Task: find the biaxial strain in the (111) plane that brings the mean nearest-neighbour distance of BP (zinc blende) to 1.9050 Å (tolerance 0.0030 Å). Method: r2SCAN+D3(BJ), program: GPAW 26.7.0. The set of settings for which results can be obtained is limited to -3.6, -2.4, -1.2 and 0 %.

At 0 %, the first run yields 1.9569 Å. With the value too high, the next setting is chosen on the side indicated by physics: stretching a crystal usually moves its atoms apart. This gives -2.4 %, with the result 1.9209 Å. Fitting a straight line to the last two runs gives roughly -3.5 %. The closest setting is -3.6 %, where the value is 1.9036 Å. The result lies within the tolerance, and the search stops here, after three runs.